### Matching a chosen effective hole mass within crystals of space group Cm

Which of these 9 crystals of space group Cm comes to an effective hole mass of 0.097 mₑ within 0.010 mₑ? Candidates are taken one at a time, with PBE+D3 calculations in SIESTA 5.4.2. The crystal structures had been relaxed beforehand with PBEsol. The band gap of each candidate is known from earlier calculations:

```
candidate,band gap (eV)
Al2GaInSb4,0.5
Ga8AsP7,0.8
Al3In2As2P3,1.1
Al8AsP7,0.6
Al7Ga2As6P3,1.4
Ga3SbAsP,0.3
In8AsP7,0.6
In2SiGeO7,2.4
Ga6SbAs2P3,0.3
```

For crystals of space group Cm, earlier data show a larger effective hole mass mostly accompanying a larger band gap. That trend informs which candidate comes next. The first candidate is Al7Ga2As6P3, and its effective hole mass comes out as 0.247 mₑ. Above target, hence a candidate with a smaller band gap: Al3In2As2P3, with 1.1 eV, giving 0.383 mₑ. The result for Al3In2As2P3 moved away from the target, against the rule of thumb, so band gap is not all that counts. The search goes on. Since that is too high, Al8AsP7 is run next for its smaller band gap (0.6 eV). It gives 0.310 mₑ. Too high. Moving to a smaller band gap, we try Ga3SbAsP (0.3 eV), which gives 0.102 mₑ. Ga3SbAsP meets the target with 0.102 mₑ, after four runs in all.